Our goal is a crystal with a substitution energy of 7.979 eV, allowing 0.300 eV either way. There are 9 point defects in crystals that contain oxygen to choose from, and each calculation, done with BEEF-vdW in VASP 6.6.1, covers one of them. From earlier calculations we already know the change in volume per atom of every candidate:

| candidate | crystal structure | defect | change in volume (%) |
|---|---|---|---|
| GaInO3 | P6_3/mmc | Ni-doped, cell of 40 atoms | -0.3 |
| SrRu2O6 | P-31m | P-doped, cell of 27 atoms | 1.8 |
| Y2Si2O7 | C2/m | Hf-doped, cell of 33 atoms | -1.6 |
| IrO2 | P4_2/mnm | P-doped, cell of 24 atoms | -3.6 |
| SrTiO3 | I4/mcm | Pb-doped, cell of 40 atoms | 3.0 |
| MgAl2O4 | Cmcm | Se-doped, cell of 70 atoms | 3.4 |
| SiO2 | P3_221 | Cd-doped, cell of 54 atoms | 3.0 |
| TiO2 | I4_1/amd | Pd-doped, cell of 30 atoms | 0.8 |
| ZnO | wurtzite | Te-doped, cell of 36 atoms | 3.5 |

Earlier results for point defects in crystals that contain oxygen show that those with a larger change in volume per atom mostly have a higher substitution energy. We use this to guide the choice.

We start with Hf-doped Y2Si2O7, which gives 2.943 eV. Since the result is too low, P-doped SrRu2O6 comes next. Its change in volume per atom of 1.8 % is larger. The calculation gives 2.037 eV. This time the rule of thumb failed: P-doped SrRu2O6 took us further from the target. The change in volume per atom alone does not decide the outcome. Since the result is too low, Se-doped MgAl2O4 comes next. Its change in volume per atom of 3.4 % is larger. The calculation gives 7.860 eV. The result is close enough, so the search can stop here with this crystal.